This part searches for a value of the biaxial strain in the (010) plane that brings the volume per atom of MnFeCo2Ni4 (Pmm2) to 11.19 Å³. Results within 0.01 Å³ count as a match. The method is PET-OMat-S, and the program is UPET 0.3.1. The calculations can only be done at -0.5, 0, +0.5 and +1 %.

A first run is made at 0 %. It gives 11.11 Å³. So far the result is too low. Since stretching a crystal usually gives it more volume, the next setting should be +1 %. The run with +1 % gives 11.19 Å³. This result is within the tolerance of the target. The search ends here.